# Finding the pressure that gives YInPt2P (P4/nmm) a wanted volume per atom

Using PBEsol in the unnamed plane-wave code, the volume per atom of YInPt2P (P4/nmm) is calculated at several values of the pressure until it comes to 17.4 Å³, within 0.1 Å³. The calculations are limited to 0, 5, 10 and 15 GPa, and no other settings are possible.

Starting at 0 GPa, the value comes out as 19.1 Å³. Current value: too high. Because pressure lowers the volume per atom, the search moves toward 5 GPa. Result: 18.5 Å³. The linear estimate from the last two runs is about 14.2 GPa. The nearest setting that can be used is 15 GPa. It gives 17.5 Å³. With this, the target 17.4 Å³ is met within the tolerance. The search is complete.

Below is the full list of runs, in the same order as they were made.

```
pressure (GPa)  volume per atom (Å³)
0                               19.1
5                               18.5
15                              17.5
```